# Finding the share of Bi replaced by Sc at which BiSbTe2Se (single layer) reaches a wanted lattice parameter a

We look for the share of Bi replaced by Sc at which BiSbTe2Se (single layer) has a lattice parameter a of 4.26 Å (to within 0.01 Å), using PBE in VASP. Runs can be performed at 0, 25, 50, 75 and 100 %, but not at any intermediate setting.

Our first run is at 75 % and gives 4.17 Å. The value is below the target. A second run at 25 % is needed to find the direction, and gives 4.26 Å. This lies within the tolerance, which completes the search.